Which of 9 crystals of space group I-4m2 that contain tin has a Debye temperature of 347 K, within 6 K? We calculate the Debye temperature for one candidate at a time, with GFN1-xTB in tblite. Each candidate's volume per atom is known from earlier calculations and is shown below.

| candidate | volume per atom (Å³) |
|---|---|
| Si5Sn | 23.39 |
| Si4Ge5Sn | 23.98 |
| Ge4Sn | 25.81 |
| Si3Ge5Sn2 | 24.82 |
| Si2GeSn3 | 27.73 |
| Si2Sn | 25.14 |
| Si2Ge3Sn | 24.54 |
| Si4GeSn | 23.78 |
| Si4SnC5 | 11.66 |

In earlier results for crystals of space group I-4m2 that contain tin, the Debye temperature mostly falls as the volume per atom rises, so a larger volume per atom points to a lower Debye temperature. This guides our choice. Starting with Si4SnC5, we get a Debye temperature of 783 K. That is too high, so the next crystal should have a larger volume per atom: Si4GeSn, with 23.78 Å³. It gives 350 K. That matches 347 K closely enough, and we have found our crystal.